**Target strain normal to the plane of Fe3NiO4 (Pmmm): scan over biaxial strain in the (001) plane**

This search looked for the biaxial strain in the (001) plane at which Fe3NiO4 (Pmmm) had a strain normal to the plane of 2.94 %, within 0.30 %. All runs used PBEsol in VASP. The available settings were -2, -1, +1 and +2 %, and no runs were made at other values.

A first run was made at −1 %. It gave 1.53 %. The result was too low, and it is known that a crystal that is stretched in a plane usually gets thinner across it. The search therefore moved to −2 %, which gave 3.08 %. The value fell within the tolerance around the target of 2.94 %, which ended the search.